Calculations with PBE, run in SIESTA 5.4.2, are used to find the pressure that brings the volume per atom of Sr2MgWO6 (I4/m) to 11.4 Å³, allowing 0.1 Å³ either way. The choice is limited, as the calculations can be carried out only at 0, 5, 10 and 20 GPa.

Starting at 10 GPa, we obtain 12.0 Å³. So far the value is too high. Since pressure lowers the volume per atom, the next setting to try is 20 GPa, which gives 11.4 Å³. Close enough to the target of 11.4 Å³, that result ends the search.